Task: find the biaxial strain in the (10-10) plane at which the mean nearest-neighbour distance of MgZn2O3 (P3m1) reaches 1.988 Å, within 0.001 Å. Calculations with PBE in VASP answer this. The available settings are -4.5, -3, -1.5 and 0 %, and nothing in between can be run.

At -3 %, the first result is 1.980 Å.
The value so far is too low. Since stretching a crystal usually moves its atoms apart, the next setting is -1.5 %. It gives 1.988 Å.
This lies within the tolerance. Done in two runs.